I looked for the strain along [1-100] under uniaxial stress that gives VB2 (P6/mmm) a volume per atom of 7.891 Å³, allowing 0.008 Å³ either way. The calculations use PBE in VASP. The available runs cover -1.6, -0.8, 0, +0.8 and +1.6 % and nothing in between.

My first calculation is at 0 %. It gives 7.850 Å³.
With the value too low, I used what is known from physics: stretching a crystal usually gives it more volume. That pointed me to +0.8 %, and the run gave 7.890 Å³.
This result meets the target within the tolerance, and two runs were enough.